We search for the biaxial strain in the (10-10) plane that brings the maximum zone-centre phonon frequency without LO shift of Mg (hcp) to 253.5 cm⁻¹. The tolerance is 2.0 cm⁻¹. All runs use PBE+rVV10L in VASP. We can run at 0, +1.5, +3 and +4.5 %. No other settings are possible.

We start at +1.5 %. The result is 241.7 cm⁻¹. This is too low. One run does not show which way to go. A second run at +4.5 % gives 213.8 cm⁻¹.

The last two runs, joined by a straight line, hit the target near +0.2 %. The closest available setting is 0 %, which gives 253.9 cm⁻¹. This is within the tolerance of the target, 253.5 cm⁻¹. The search ends here, after three runs.